### Finding the strain along [0001] under uniaxial stress that gives ZrTiPb2O6 (R3m) the wanted minimum direct gap

For ZrTiPb2O6 (R3m), we search for the strain along [0001] under uniaxial stress that gives a minimum direct gap of 2.618 eV, within 0.009 eV. Each run uses PBEsol in Quantum ESPRESSO. We can run the calculations only at -3, -2, -1 and 0 %.

We start at 0 % and get 2.728 eV. Our first run sits at an extreme setting, and its value comes out too high. Only settings on one side remain, so we try −2 % next, which gives 2.614 eV. With this result inside the tolerance, the search is complete.